At which strain along [100] under uniaxial stress does the volume per atom of Ni8Si7Ge (Pm) come to 12.499 Å³, within 0.005 Å³? Calculations with PBE, run in the unnamed code, are used to find out. Calculations are available only at 0, +1.5, +3 and +4.5 %.

The search begins at +1.5 %, which gives 12.454 Å³. At this stage the result is too low. It is known that stretching a crystal usually gives it more volume, so the search moved to +3 %, which gave 12.456 Å³.

Continuing in the same direction, the next run at +4.5 % gives 12.498 Å³. That is close enough to the target of 12.499 Å³, and the search stops after three runs.

Below is the full set of runs, listed in the order performed.

\begin{tabular}{lr}
\hline
strain (\%) & volume per atom (Å³) \\
\hline
1.5 & 12.454 \\
3 & 12.456 \\
4.5 & 12.498 \\
\hline
\end{tabular}